Search over biaxial strain in the (100) plane for a wanted volume per atom of Sc3AlGa2N6 (Cm)

At which biaxial strain in the (100) plane does the volume per atom of Sc3AlGa2N6 (Cm) reach 12.74 Å³ within 0.02 Å³? Determined by calculations with PBE in the unnamed plane-wave code. Of all settings, only -0.8, 0, +0.8 and +1.6 % can be used for runs.

The first run, at +0.8 %, gives 12.88 Å³. As stretching a crystal usually gives it more volume, a value that is too high points to -0.8 %. That run gives 12.63 Å³.

A straight line through the last two runs reaches the target at about -0.10 %. The nearest available setting, 0 %, gives 12.75 Å³. The search is complete after three runs, as this result lies within tolerance.